This section searches 15 crystals of two elements for an elastic constant C12 of 213.2 GPa, with a tolerance of 7.0 GPa. Each candidate is calculated in turn with SevenNet-0 using SevenNet.

The following table reports the volume per atom of each candidate from earlier calculations.

```
candidate    structure  volume per atom (Å³)
MgAg         CsCl type                18.628
SiO2            rutile                 8.034
Sn6O             P-31m                23.355
NbP             I4_1md                16.197
InGe       zinc blende                30.265
NiPd3       Cu3Au type                14.395
GaN          rock salt                 9.784
Na2Zn           I4/mcm                26.856
SiGe3            P-4m2                22.684
Na2O             Pn-3m                20.729
Pt2Sb3        P6_3/mmc                22.867
CoCu7            P-6m2                12.809
PdSi2           I4/mcm                14.941
AlNi         CsCl type                12.021
WSi2            I4/mmm                13.702
```

Within crystals of two elements, earlier results link a larger volume per atom to a smaller value of elastic constant C12 in most cases. The candidates are chosen accordingly.

The search starts with PdSi2, whose elastic constant C12 comes out as 172.6 GPa.

Because the result is too low, AlNi is calculated next. Its volume per atom of 12.021 Å³ is smaller, and it yields 163.0 GPa.

Contrary to the rule of thumb, AlNi lies further from the target than the previous candidate. Other factors besides the volume per atom evidently matter, and the search goes on. Because the result is too low, SiO2 is calculated next. Its volume per atom of 8.034 Å³ is smaller, and it yields 219.2 GPa.

This is the crystal that was looked for, and the search ends.